### Finding a crystal with the right bulk modulus among crystals of space group C2/c

We have 9 crystals of space group C2/c and want the one whose bulk modulus is 25.84 GPa, within 4.00 GPa. Each candidate gets its own SevenNet-l3i5 calculation in SevenNet 0.13.0, one after another. Earlier calculations provide the mean nearest-neighbour distance for all of the candidates, collected in this table:

| candidate | mean nearest-neighbour distance (Å) |
|---|---|
| CsAlS2 | 2.632 |
| BaS2 | 2.483 |
| NiP2 | 2.203 |
| Sr3Si2Sb4 | 2.795 |
| GdNbS4 | 2.448 |
| PdP2 | 2.270 |
| Ga2Ge2O7 | 1.776 |
| LuTiSi2O7 | 1.726 |
| PtP2 | 2.257 |

Earlier results for crystals of space group C2/c show that a larger mean nearest-neighbour distance mostly goes with a lower bulk modulus, and we use that to pick the next candidate. The first calculation is for Ga2Ge2O7, and the result is 91.48 GPa. The result is too high, so a crystal with a larger mean nearest-neighbour distance comes next: PdP2, with a mean nearest-neighbour distance of 2.270 Å. It gives 77.87 GPa. The value lies above the target. A crystal with a larger mean nearest-neighbour distance should help, so CsAlS2 (2.632 Å) is next, giving 12.20 GPa. Following a straight line through the last two results lands at a mean nearest-neighbour distance near 2.557 Å. BaS2, at 2.483 Å, is the nearest remaining match, and it gives 26.74 GPa. So this is the crystal we were looking for.